My aim is a crystal among 14 crystals that contain silicon with a density of 4.21 g/cm³, give or take 0.20 g/cm³. I run MS2 calculations in GPAW for one candidate after another. The following table lists the known mean atomic mass for each candidate.

\begin{tabular}{lrr}
\hline
candidate & structure & mean atomic mass (u) \\
\hline
TiTaSi & half-Heusler & 85.6 \\
WSi2 & I4/mmm & 80.0 \\
SiGeSn2 & P-4m2 & 84.5 \\
Si2GeSn & P-4m2 & 61.9 \\
Si3Ge & P-4m2 & 39.2 \\
SrSiO3 & cubic perovskite & 32.7 \\
Si6GeSn5 & P3m1 & 69.6 \\
ZrSiO4 & F-43m & 30.6 \\
MgSiAs2 & I-42d & 50.6 \\
SiO2 & P3\_221 & 20.0 \\
SiC & wurtzite & 20.0 \\
Si3Ge2PbC2 & Cm & 57.6 \\
TiSiO4 & Cmmm & 23.3 \\
Ni3PdSi2Ge2 & Pm & 60.5 \\
\hline
\end{tabular}

Earlier results for crystals that contain silicon show that those with a higher mean atomic mass mostly have a higher density, and I used this to guide my choice.

I started with Si3Ge. Its density comes out as 3.14 g/cm³.

The value is below the target. I therefore chose MgSiAs2, with its higher mean atomic mass of 50.6 u, and got 3.58 g/cm³.

From a linear estimate over the last two runs, the mean atomic mass should be about 66.9 u. The closest remaining candidate is Si6GeSn5 at 69.6 u, which gives 4.45 g/cm³.

Drawing a straight line through the two latest results suggests a mean atomic mass of roughly 64.4 u. The closest remaining crystal is Si2GeSn, at 61.9 u, which yields 4.26 g/cm³.

With this result, I have found the crystal I was looking for, after four runs.